**CaPb3 (Cu3Au type): share of Pb replaced by Sn needed for a given volume per atom**

CaPb3 (Cu3Au type), volume per atom. Want 28.25 Å³, within 0.20 Å³. Will scan share of Pb replaced by Sn. revTPSS calculations in VASP. Settings are limited to 0, 33.3, 66.7 and 100 %. Other values cannot be run.

First run at 66.7 %: 27.07 Å³. Too low. One run does not show which way to go. Second run at 100 %: 25.93 Å³. By a straight line through the last two points, the target lies at about 32 %. The run at 33.3 %, the closest setting available, gives 28.19 Å³. The result is within the tolerance. The search is finished after three runs.